At which pressure does NbRuN2 (P4/mmm) have a volume per atom of 10.21 Å³? Tolerance 0.02 Å³. Runs use PBE in the unnamed code. We can compute at 0, 3, 6, 9 and 12 GPa and at no other settings.

At 0 GPa the value is 10.41 Å³.

Value too high at this point. Pressure lowers the volume per atom, so we try 3 GPa next. The run gives 10.31 Å³.

From a straight line through the last two results: about 6.0 GPa. Nearest setting, 6 GPa, gives 10.22 Å³.

This meets the target of 10.21 Å³. Done after three runs.